The target is an elastic constant C13 of 45.7 GPa, within 4.0 GPa, and the candidates are 11 crystals that contain silver. Calculations with PET-MAD-S 1.6 in UPET are run for one candidate after another.

The following table gives the formation energy of the candidates, as obtained in earlier calculations.

| candidate | formation energy (eV/atom) |
|---|---|
| Sr2Ag2BiAs (P-6m2) | -0.79 |
| BeAg2GeS4 (I-4) | -0.57 |
| GaAgTeSe (P3m1) | -0.36 |
| AlInAg2Te4 (I-4) | -0.41 |
| Ag2HgSnSe4 (I-42m) | -0.29 |
| CuAgHgGeS4 (I-4) | -0.36 |
| K2AgF4 (I4/mmm) | -2.30 |
| La3AgIr8 (R3m) | -0.52 |
| TiAgIrRu (P3m1) | 0.04 |
| Cu2AgAu (I4/mmm) | 0.02 |
| NaAgIBr (R3m) | -1.10 |

Among crystals that contain silver, a higher formation energy has mostly gone with a higher elastic constant C13 in earlier results. This trend guides the choice of candidates.

The search begins with TiAgIrRu, which gives 138.9 GPa. The last result exceeds the target, so NaAgIBr is calculated next, with a lower formation energy of -1.10 eV/atom. It gives 20.1 GPa. By a straight line through the two latest results, the target lies near a formation energy of -0.85 eV/atom. So next is Sr2Ag2BiAs, at -0.79 eV/atom: 20.6 GPa. Since the value is too low, a candidate with a higher formation energy is chosen next. This is AlInAg2Te4, whose formation energy is -0.41 eV/atom, and its result is 37.4 GPa. The last two results, joined by a straight line, meet the target at a formation energy of about -0.22 eV/atom. Of the remaining crystals, Ag2HgSnSe4 (-0.29 eV/atom) is closest. It gives 43.6 GPa. With this result inside the tolerance, the crystal is identified, and the workflow stops after five runs.